**Search of crystals of four elements for a given mean nearest-neighbour distance**

Among 12 crystals of four elements, one with a mean nearest-neighbour distance of 3.4055 Å, within 0.0200 Å, is sought. Candidates are calculated one at a time with PBE in VASP.

Known mean atomic mass of the candidates:

| candidate | mean atomic mass (u) |
|---|---|
| ZrTiPb2O6 (Cm) | 64.95 |
| Y4AlGa3N8 (P-4) | 43.99 |
| ZrTiNbN3 (Imm2) | 45.67 |
| Cs2RbSn3I9 (P-3m1) | 123.30 |
| CoNiW2Si8 (P2/m) | 59.17 |
| Al3GaAs3P (Amm2) | 50.80 |
| CuAuSi4Sn4 (C2) | 84.77 |
| Y2Ni3AsCl (R3m) | 66.32 |
| Hf2Ti2AlN3 (P6_3/mmc) | 65.21 |
| Na2TaNbO6 (P4/mmm) | 41.58 |
| Zr2NbCN2 (I4mm) | 52.56 |
| TiNbV2O8 (C2/m) | 30.89 |

For crystals of four elements, earlier results link a higher mean atomic mass mostly to a larger mean nearest-neighbour distance. The search uses this to choose candidates.

1. The first candidate is TiNbV2O8, with a mean nearest-neighbour distance of 1.9641 Å.
2. This is too low, so a crystal with a higher mean atomic mass comes next: Cs2RbSn3I9, with 123.30 u. It gives 3.3929 Å.

The result is within the tolerance, and this crystal is the one sought.